Matching a required Debye temperature within crystals of four elements

The search covers 14 crystals of four elements. Debye temperature is calculated successively with PBEsol in the unnamed plane-wave code until a value within 20.0 K of 640.0 K is found.

The table lists the volume per atom of every candidate, taken from earlier calculations.

```json
[
  {"candidate": "TiTa2VC4", "structure": "P4/mmm", "volume per atom (Å³)": 10.225},
  {"candidate": "Na4CuPdF8", "structure": "P-1", "volume per atom (Å³)": 12.802},
  {"candidate": "RbSn2AsBr2", "structure": "P-6m2", "volume per atom (Å³)": 31.119},
  {"candidate": "TiW2CN2", "structure": "Cm", "volume per atom (Å³)": 9.889},
  {"candidate": "Zr4Ti4Cu3Ag", "structure": "I4mm", "volume per atom (Å³)": 17.252},
  {"candidate": "Al2Cu2SeS3", "structure": "C2", "volume per atom (Å³)": 18.796},
  {"candidate": "Al4Ga2Sb3P3", "structure": "Pm", "volume per atom (Å³)": 24.376},
  {"candidate": "Cs2GePbI6", "structure": "Fm-3m", "volume per atom (Å³)": 44.075},
  {"candidate": "ScGaIn2O6", "structure": "P-6m2", "volume per atom (Å³)": 12.146},
  {"candidate": "Ba3BPO3", "structure": "P6_3/mmc", "volume per atom (Å³)": 21.629},
  {"candidate": "LiCoIrSi", "structure": "F-43m", "volume per atom (Å³)": 10.975},
  {"candidate": "Sc4Au4GeSn3", "structure": "P-43m", "volume per atom (Å³)": 21.507},
  {"candidate": "HfTaVC3", "structure": "Imm2", "volume per atom (Å³)": 10.676},
  {"candidate": "Sr2MnPbO6", "structure": "P-3m1", "volume per atom (Å³)": 14.718}
]
```

Among crystals of four elements, a larger volume per atom has mostly gone with a lower Debye temperature in earlier results, and the search uses this. First calculated: Al4Ga2Sb3P3, with a Debye temperature of 344.8 K. Since the value is below the target, TiW2CN2 is chosen for its smaller volume per atom (9.889 Å³). Result: 706.5 K. A straight line through the last two results puts the target at a volume per atom of about 12.552 Å³. Of the candidates left, Na4CuPdF8 comes nearest, at 12.802 Å³, and it gives 292.8 K. Fitting a straight line to the last two points gives a volume per atom of about 10.357 Å³. TiTa2VC4, at 10.225 Å³, is the nearest match left. It yields 717.1 K. Linear estimate from the last two results: volume per atom ≈ 10.693 Å³. Nearest remaining candidate: HfTaVC3 (10.676 Å³), result 635.7 K. This is the crystal being searched for, and the search ends.